We look for the share of P replaced by As at which Be2SiGeP4 (I-4) has a transverse speed of sound of 4.7 km/s, within 0.1 km/s, using PBEsol calculations in GPAW. Calculations are available only at the following settings: 0, 25, 50, 75 and 100 %.

At 100 %, the result is 3.5 km/s. The opening run took the outermost setting and fell short of the target. This leaves a single direction open. Moving to 75 % gives 3.7 km/s.

The last step did not go far enough. At 50 % the result is 4.0 km/s. Continuing in the same direction, the run at 0 % yields 4.7 km/s. With this value inside the tolerance, no further runs are needed.